Using the share of Sn replaced by Pd to bring the lattice parameter a of SnO2 (rutile) to a wanted value

Using the unnamed code and PBEsol, we search for the share of Sn replaced by Pd at which SnO2 (rutile) reaches a lattice parameter a of 4.736 Å within 0.004 Å. Calculations are available only at the following settings: 0, 6.25, 12.5 and 25 %.

At 0 %, the first result is 4.769 Å.

Here the first result is too high, and it came from an extreme setting. That leaves settings on one side only. Taking 12.5 % next, we obtain 4.735 Å.

So 12.5 % is the answer, giving 4.735 Å.